Task: find the strain along [111] under uniaxial stress that brings the density of ZnTe (zinc blende) to 5.736 g/cm³. The result may deviate by 0.005 g/cm³. We compute with PBEsol in VASP. The available settings are -1.6, -0.8, 0, +0.8 and +1.6 %. No others can be used.

The first run is at +0.8 %. It gives 5.711 g/cm³. The value so far is too low. We know that stretching a crystal usually lowers its density. The next setting is therefore −0.8 %. It gives 5.759 g/cm³. From the last two runs, a straight line gives about −0.03 %. We take 0 %, the nearest setting. It returns 5.735 g/cm³. That lies within the tolerance. The search took three runs.

The next table gives each run from this solution in sequence.

| strain (%) | density (g/cm³) |
|---|---|
| 0.8 | 5.711 |
| −0.8 | 5.759 |
| 0 | 5.735 |